Among 13 crystals of three elements, I looked for one with a maximum atomic spin moment of 1.3 μB, give or take 0.2 μB. Each candidate was calculated separately with PBE+U in VASP.

Earlier calculations give the following volume per atom for the candidates:

```json
[
  {"candidate": "Mg2CoF6 (P-31c)", "volume per atom (Å³)": 11.3},
  {"candidate": "VIr2O6 (P4_2/mnm)", "volume per atom (Å³)": 10.8},
  {"candidate": "EuRh9Ge4 (I4/mcm)", "volume per atom (Å³)": 16.2},
  {"candidate": "EuCo6Sn6 (P6/mmm)", "volume per atom (Å³)": 16.9},
  {"candidate": "Gd5NiBi3 (P6_3/mcm)", "volume per atom (Å³)": 27.9},
  {"candidate": "Fe2AgF7 (C2/c)", "volume per atom (Å³)": 14.1},
  {"candidate": "Ca3Mn2O6 (R-3c)", "volume per atom (Å³)": 12.1},
  {"candidate": "Co2Si2O7 (C2/c)", "volume per atom (Å³)": 11.7},
  {"candidate": "GdNi9Sn4 (I4/mcm)", "volume per atom (Å³)": 15.2},
  {"candidate": "SrMn2O5 (C2)", "volume per atom (Å³)": 11.8},
  {"candidate": "K8VO6 (Cmc2_1)", "volume per atom (Å³)": 21.5},
  {"candidate": "EuNi10P2 (P4/nmm)", "volume per atom (Å³)": 12.0},
  {"candidate": "MnSn9O20 (C2/m)", "volume per atom (Å³)": 12.3}
]
```

The earlier results for crystals of three elements point to a trend: a larger volume per atom mostly goes along with a larger maximum atomic spin moment. That's what guides the choice here. I started with EuRh9Ge4, which gives 6.7 μB. Since the result is above the target, I picked a crystal with a smaller volume per atom, VIr2O6 with 10.8 Å³, and got 1.3 μB. It's within the tolerance, so this is the one. Total: two runs.